The strain along [010] under uniaxial stress is varied until the density of TiWO4 (Cmmm) equals 7.57 g/cm³ to within 0.01 g/cm³. Each run is a calculation with PBEsol in Quantum ESPRESSO. The set of admissible settings is restricted to 0, +1, +2 and +3 %.

A first calculation is carried out at 0 %. It gives 7.62 g/cm³. The present value is too high. As stretching a crystal usually lowers its density, the appropriate next setting is +2 %. The calculation at this setting gives 7.52 g/cm³. On a linear estimate from the last two runs, the target lies near +1.0 %. The closest setting available is +1 %, and the result there is 7.57 g/cm³. This value agrees with the target of 7.57 g/cm³ within the tolerance, so no further run is required.

The following table records every run described above, in the order of execution.

| strain (%) | density (g/cm³) |
|---|---|
| 0 | 7.62 |
| 2 | 7.52 |
| 1 | 7.57 |